# Search over share of Al replaced by Ga for a target transverse speed of sound in AlCdAsSe (R3m)

The question here is at which share of Al replaced by Ga the transverse speed of sound of AlCdAsSe (R3m) reaches 2.21 km/s, within 0.01 km/s. We answer it with calculations using PBEsol in VASP. Keep in mind that runs exist for 0, 33.3, 66.7 and 100 % only.

We start at 33.3 %, which gives 2.28 km/s. The result is above the target. A single run does not tell us the direction, so a second one follows at 100 %, giving 2.20 km/s. That is close enough to the target of 2.21 km/s, and the search ends after two runs.